The aim is to find the pressure at which the density of LaPb3 (Cu3Au type) reaches 11.574 g/cm³, within 0.060 g/cm³. Calculations with PBEsol in VASP 6.6.1 answer this. Runs were possible only at the settings 0, 2, 4 and 8 GPa.

We begin at 0 GPa. The result is 10.859 g/cm³. The result so far is too low. It is known that pressure raises the density. The next run therefore uses 4 GPa. It gives 11.561 g/cm³. This value meets the target of 11.574 g/cm³ within the tolerance. The search is complete.